Among 12 crystals of space group P-4m2, I look for an elastic constant C44 of 89.2 GPa within 3.0 GPa. Each candidate is calculated in turn with PET-OMat-S in UPET.

From earlier calculations, I have the following values of volume per atom for the candidates.

\begin{tabular}{lr}
\hline
candidate & volume per atom (Å³) \\
\hline
TiAl3Co3W & 13.3 \\
Mn3Co3Sn2 & 14.0 \\
BiVO4 & 11.4 \\
FeCo4Ni3 & 10.9 \\
ScAl5N6 & 11.3 \\
Li2Co3Ni3C2 & 10.3 \\
MgHgSe2 & 28.8 \\
Si7C & 17.6 \\
TiAl2GaSb4 & 30.7 \\
ScTaFe3Pt3 & 14.7 \\
TiV3Cr8 & 12.8 \\
In3AgAs2Te2 & 32.2 \\
\hline
\end{tabular}

In earlier results for crystals of space group P-4m2, candidates with a larger volume per atom mostly showed a lower elastic constant C44. I choose the next candidate accordingly. Si7C is calculated first and gives 79.0 GPa. Too low. A crystal with a smaller volume per atom comes next, namely ScTaFe3Pt3 at 14.7 Å³, which gives 88.9 GPa. ScTaFe3Pt3 reaches the target with 88.9 GPa, after two runs in total.